Calculations with LDA in SIESTA 5.4.2 were run on one candidate at a time to find which of 12 crystals that contain carbon had a density of 13.55 g/cm³, within 0.30 g/cm³.

Values of mean atomic mass, available in advance for all candidates, are listed here.

```
candidate    structure  mean atomic mass (u)
WMoC2            P-3m1                  76.0
Hf3Ta3Ge2C4       P3m1                 106.0
TiTaSiC            R3m                  67.2
ZrTaC2            C2/m                  74.0
NbAlWC           P-3m1                  78.9
Hf2CN             C2/m                  95.7
GeSn5C4            R3m                  71.4
Nb3CN2           P-6m2                  53.1
CsAlC2O6           R-3                  28.0
Zr5CN4            I4/m                  52.4
TiTaCN             R3m                  63.7
Sc3NiC4           Immm                  30.2
```

Among crystals that contain carbon, a higher mean atomic mass had mostly gone with a higher density in earlier results, and the choice was guided by this. The first calculation, for TiTaCN, gave 10.56 g/cm³. The result was below the target, so the next candidate had a higher mean atomic mass. This was Hf2CN (95.7 u), which gave 13.74 g/cm³. With a result within the tolerance around the target of 13.55 g/cm³, this crystal was taken as the match after two runs.